For NbWO4 (Cmmm), we search for the strain along [100] under uniaxial stress that brings the volume per atom to 11.594 Å³, allowing a deviation of 0.008 Å³. All runs use PBE in VASP 6.6.1. Only the following settings are available for runs: -2.4, -1.6, -0.8 and 0 %.

At −2.4 %, the starting point, the result is 11.492 Å³. Our current result is too low. We know that stretching a crystal usually gives it more volume, and this tells us to move to −1.6 %. There the value is 11.541 Å³. If the value changes linearly, the target lies at about −0.73 %. So we take −0.8 %, the nearest setting, and find 11.595 Å³. That is within the tolerance, and the search is complete.